### Searching sheets that contain tellurium for a specified electron affinity

The aim is to identify, among 8 sheets that contain tellurium, a crystal whose electron affinity is 4.208 eV within 0.030 eV. Candidates are calculated sequentially with r2SCAN, using VASP. Before these calculations, all structures were relaxed with rev-vdW-DF2.

Values of band gap for the candidates, as obtained in earlier calculations, are collected below.

| candidate | form | band gap (eV) |
|---|---|---|
| MoTe2 | turned 180°, Te over Mo | 1.079 |
| WMoTe4 | 2 layers | 1.099 |
| WTe2 | turned 180°, Te over a hollow | 1.176 |
| CrSiTe3 | 2 layers | 0.725 |
| CrGeTe3 | 2 layers | 0.616 |
| GeBi2Te4 | 2 layers | 0.849 |
| SnSb2Te4 | single layer | 0.828 |
| GeSnSb4Te8 | single layer | 0.692 |

For sheets that contain tellurium, earlier results indicate that the electron affinity is mostly smaller where the band gap is larger. This trend is used to select the next candidate. For the first candidate, WMoTe4, the electron affinity comes out as 3.759 eV. With the value too low, the next choice is CrSiTe3, whose band gap of 0.725 eV is smaller. The calculation gives 4.476 eV. Joining the two latest results by a straight line gives a band gap of roughly 0.865 eV for the target. Among those left, GeBi2Te4, with 0.849 eV, lies nearest. Its result is 4.139 eV. From the last two results, a linear estimate locates the target at a band gap of about 0.824 eV. SnSb2Te4, at 0.828 eV, is the closest candidate left and gives 4.159 eV. The search concludes with no crystal identified. By the guiding rule and the values obtained in four runs, the band gap of the wanted crystal should lie between 0.725 eV and 0.828 eV. Among the candidates not yet tried, none has a band gap in that range. Of the results, SnSb2Te4 came closest, at 4.159 eV.